Goal: find the biaxial strain in the (0001) plane at which the maximum zone-centre phonon frequency without LO shift of La4Y2O9 (R3) equals 553 cm⁻¹ to within 1 cm⁻¹. Method: PBEsol calculations in the unnamed plane-wave code. The available settings are -1, -0.5, 0, +0.5 and +1 %. Values between them cannot be run.

We start at +0.5 %. The result is 537 cm⁻¹. Too low. A single run does not say which way to change the setting, so the next run is at -0.5 %. It gives 548 cm⁻¹. The linear estimate from the last two runs is about -0.95 %. At -1 %, the nearest available setting, the result is 553 cm⁻¹. This is within the tolerance, so the search ends.